### Finding the biaxial strain in the (001) plane that gives Co3Ni2Si10 (Immm) a chosen density

Calculations with SevenNet-l3i5 in SevenNet 0.13.0 are used to find at which biaxial strain in the (001) plane the density of Co3Ni2Si10 (Immm) equals 4.835 g/cm³, within 0.010 g/cm³. Calculations are available only at -3, -1.5, 0, +1.5 and +3 %.

At 0 %, the first calculation gives 4.928 g/cm³.

The value found up to this point is too high. Stretching a crystal usually lowers its density, so the search moves to +3 %, where the result is 4.830 g/cm³.

This meets the target of 4.835 g/cm³ within the tolerance, which ends the search.